## Biaxial strain in the (001) plane and the mean nearest-neighbour distance of SiGe (Pmm2)

In this example, runs with Tersoff in LAMMPS are made at different settings of biaxial strain in the (001) plane until the mean nearest-neighbour distance of SiGe (Pmm2) lies within 0.0020 Å of 2.4109 Å. Calculations are available only at the following settings: -1.5, 0, +1.5 and +3 %.

Starting at 0 %, the calculation gives 2.3833 Å.
So far the value is too low. It is known that stretching a crystal usually moves its atoms apart. The search therefore moves to +3 %, with the result 2.4101 Å.
This meets the target of 2.4109 Å within the tolerance. The search is complete.